## Searching among crystals of space group R-3 for a crystal with a chosen longitudinal speed of sound

This search looks among 10 crystals of space group R-3 for a longitudinal speed of sound of 6.350 km/s within 0.200 km/s. Each candidate is calculated in turn with PBE in VASP 6.6.1. From earlier calculations, volume per atom is already known for each candidate:

```
candidate	volume per atom (Å³)
ZnSiCl6	21.54
BaTiAl2O6	13.87
ZnPbCl6	25.82
MgGeO3	10.07
Sc2AlBiO6	12.67
ZnGeCl6	22.70
TaAg2SbO6	12.34
ScAlO3	10.30
ZnSnCl6	24.46
CaSnO3	13.87
```

For crystals of space group R-3, earlier results indicate that longitudinal speed of sound mostly falls where volume per atom is larger. The search uses this to pick candidates. Starting with ZnSnCl6, the calculation gives 3.552 km/s. Too low. Next is CaSnO3, whose volume per atom of 13.87 Å³ is smaller, with a result of 6.261 km/s. That matches 6.350 km/s closely enough, so the search stops after two runs.